At which biaxial strain in the (0001) plane does the band gap of ScGaCu2O4 (P-3m1) reach 1.02 eV, within 0.02 eV? Calculations with PBE in the unnamed code answer this. Runs could be performed at -3, -1.5, 0, +1.5 and +3 % and at no other settings.

A first calculation at 0 % gives 0.88 eV. A second run at −1.5 % is needed, because the value is too low and one run does not reveal which way to move. It gives 0.97 eV.

The last two runs, joined by a straight line, point to about −2.3 %. The closest available setting, −3 %, gives 1.03 eV. That result is within the tolerance, and no further runs were needed.